Which of the crystals that contain niobium has the wanted longitudinal speed of sound

Which of 14 crystals that contain niobium has a longitudinal speed of sound of 6.44 km/s, to within 0.08 km/s? I answer it with PET-OMAD-S in UPET 0.3.1, one candidate after another.

Here is the volume per atom for each candidate, as known from earlier calculations.

| candidate | structure | volume per atom (Å³) |
|---|---|---|
| Zr2TaNbN4 | Cm | 11.0 |
| Nb4SeS3 | P-6m2 | 15.7 |
| TaNbN2 | Amm2 | 10.7 |
| NbMo3 | Cmmm | 15.8 |
| Li2NbBiO6 | R-3 | 11.2 |
| TaNb4CN4 | Amm2 | 10.8 |
| Hf2NbC3 | I4/mmm | 11.8 |
| Zr4NbN5 | R-3m | 11.5 |
| TaNb2B6 | R-3m | 9.1 |
| NbAs | WC type | 17.1 |
| TaNb3Sb4 | Pmm2 | 20.7 |
| ZrHfNbN3 | Imm2 | 11.2 |
| Nb2PtIrMo4 | Pm | 15.7 |
| HfNb2Mo3N6 | P-6m2 | 10.2 |

The choice follows a trend from earlier results for crystals that contain niobium: a larger volume per atom mostly comes with a lower longitudinal speed of sound.

First comes HfNb2Mo3N6. Its longitudinal speed of sound is 7.11 km/s. Too high, so I move to a larger volume per atom. Zr4NbN5 has 11.5 Å³ and comes out at 7.52 km/s. The value for Zr4NbN5 moves away from the target, which shows that the volume per atom is not the whole story. Since the result lies above the target, I pick Nb4SeS3, whose volume per atom is larger at 15.7 Å³. It gives 6.02 km/s. The value is too low. Next is Hf2NbC3, with a smaller volume per atom of 11.8 Å³, and it gives 6.40 km/s. That is within the tolerance, so this is the crystal the search was for.